## The density of ZrHf (WC type) as a function of pressure

This brief looks for the pressure at which ZrHf (WC type) has a density of 10.18 g/cm³, to within 0.02 g/cm³. The calculations use PBE and are run with GPAW. For reference, the available settings are 0, 1.5, 3 and 4.5 GPa, and no others.

At 0 GPa, the first calculation yields 9.76 g/cm³. It is known that pressure raises the density. With the current value too low, the next setting to try is 1.5 GPa, which yields 9.91 g/cm³.

A linear estimate based on the two most recent runs points to about 4.2 GPa. Running at the nearest setting, 4.5 GPa, gives 10.18 g/cm³. That is close enough to the target of 10.18 g/cm³, and the search stops here.